We calculate the effective hole mass of 11 crystals of space group I-4m2 one after another, with r2SCAN in the unnamed plane-wave code, until one lands within 0.030 mₑ of 0.703 mₑ. Each candidate already has a calculated band gap. The values are these:

| candidate | band gap (eV) |
|---|---|
| Zn3Cd2SeS4 | 1.76 |
| Al3As2P | 1.81 |
| GaIn2As2P | 0.51 |
| ScNbSiGeO8 | 3.51 |
| AlGa2In2P5 | 1.80 |
| AlGa2In2N5 | 1.23 |
| AlGa2In2Sb5 | 0.42 |
| AlGa2In2As5 | 0.75 |
| AlGa4P5 | 1.85 |
| Al2InAs2P | 1.71 |
| K5BaSrSb3 | 0.93 |

Earlier results for crystals of space group I-4m2 show a trend: the band gaps and effective hole masses mostly rise together. This trend steers the choice of the next candidate.

The search begins with AlGa2In2Sb5, whose effective hole mass is 0.071 mₑ.

The result falls short of the target. We move to a larger band gap and pick K5BaSrSb3 (0.93 eV), which gives 0.719 mₑ.

This is the crystal sought. The search takes two runs in all.